At which share of In replaced by Ga does the Debye temperature of InAs (zinc blende) come to 310 K, within 4 K? Calculations with PET-OMAD-S in UPET answer this. For this exercise, the available settings are limited to 0, 25, 50, 75 and 100 %.

The first run, at 75 %, gives 282 K. Next, to find out which way to move from a value that is too low, we run at 100 %: 311 K. With 311 K at 100 %, the search is finished after two runs.